A crystal with a density of 6.9 g/cm³, within 0.2 g/cm³, was sought among 14 crystals of space group P4mm. The density was calculated for one candidate after another with PBEsol in GPAW. Below, each candidate is given with its mean atomic mass, which was known in advance.

```
candidate    mean atomic mass (u)
CrMoO6                       30.5
TiPbTeO2                     82.9
LiLaAg4Ge4                   86.8
Mn3GaCo3Sn                   66.3
Zr2Si2SeS                    58.3
ScGe2SbTe2                   94.5
TaWSi3Ge                     86.9
TiAlNiRu                     58.7
MgHfS3                       59.8
InCuSn                       99.0
Ta2NbRu4W                   130.4
Co2AgPd2Si5                  57.9
CoPdPtSi3                    74.1
Co2Pd2Si5Ge                  54.4
```

Among crystals of space group P4mm, earlier results indicate that the density is mostly higher where the mean atomic mass is higher. This served as a guide in the search.

1. The first candidate taken was Co2AgPd2Si5, and its density came out as 7.4 g/cm³.
2. Too high a result was obtained, and the next candidate, Co2Pd2Si5Ge, was picked for its lower mean atomic mass of 54.4 u. Its result is 6.9 g/cm³.

This lies within the tolerance, and the search was stopped after two runs, with this crystal as the result.